Which of 13 crystals that contain germanium reaches an effective hole mass of 0.5 mₑ, within 0.1 mₑ? To answer this, I computed the effective hole mass of one candidate at a time with PBEsol in the unnamed code.

Table 1 lists the band gap of each candidate, taken from earlier calculations.

| candidate | structure | band gap (eV) |
|---|---|---|
| Zn2Ge2SbP3 | C2 | 0.63 |
| Ge2CO6 | C2 | 3.66 |
| Ge3Sn3N8 | C2 | 0.56 |
| MgGeAsP | I2_12_12_1 | 1.16 |
| Zn2GeO3 | Imm2 | 0.89 |
| TiSi2Ge3N8 | Pm | 2.13 |
| SiGeO4 | Cmmm | 3.05 |
| Ge2SnC3 | Imm2 | 1.27 |
| HfSi3Ge2Sn2O16 | Pmm2 | 2.10 |
| BaLi2GeSe4 | I-42m | 1.20 |
| Zr2Si3GeO12 | P2 | 4.27 |
| Sr2TiGeO6 | P-3m1 | 2.43 |
| TiSiGeSnO8 | Imm2 | 1.85 |

Within crystals that contain germanium, earlier calculations show that the effective hole mass mostly rises together with the band gap, such that a larger band gap means a larger effective hole mass. The search followed this trend.

1. The first candidate was MgGeAsP, for which I obtained an effective hole mass of 0.2 mₑ.
2. The value falls short of the target. I therefore chose a candidate with a larger band gap, namely Ge2SnC3 (1.27 eV), and obtained 0.3 mₑ.
3. This is too low, so I turned to a crystal with a larger band gap: TiSiGeSnO8, whose band gap is 1.85 eV. It gave 1.6 mₑ.

After three runs, the search ends without a match. The results so far, together with the rule that guided the search, place the wanted crystal at a band gap between 1.27 eV and 1.85 eV, yet none of the untried candidates falls in that interval. The closest value I obtained was 0.3 mₑ, for Ge2SnC3.